This entry determines, by calculations with PET-OMAD-S in UPET, the pressure that brings the lattice parameter b of MgHgTe10 (C2/m) to 7.766 Å within 0.020 Å. Runs can be performed only at 0, 1, 2 and 4 GPa.

The first calculation, at 1 GPa, yields 7.813 Å.

Given that pressure usually shortens the lattice parameters, a value that is too high points towards 4 GPa. The run at that setting gives 7.539 Å.

The results at 1 GPa and 4 GPa lie on either side of the target. A run at the intermediate setting 2 GPa gives 7.708 Å.

The search ends without a setting within the tolerance. Neighbouring settings 1 GPa and 2 GPa give results on either side of 7.766 Å. Of these, 1 GPa is closer, with 7.813 Å. Interpolating linearly places the target at about 1.4 GPa.

Table of runs, in order of execution:

```
pressure (GPa)	b (Å)
1	7.813
4	7.539
2	7.708
```